For ZrTiSi2 (Pmm2), the pressure is to be found at which the density equals 5.32 g/cm³ to within 0.03 g/cm³. The question is answered by calculations with PBE, using VASP 6.6.1. No settings other than 0, 5, 10 and 15 GPa were considered in the calculations.

The first run, at 0 GPa, gives 4.94 g/cm³. The next run used 10 GPa, which gave 5.33 g/cm³. This setting was chosen on the side indicated by physics, since pressure raises the density and the preceding value was too low. This meets the target: at 10 GPa, 5.33 g/cm³ is obtained. In total, two runs were made.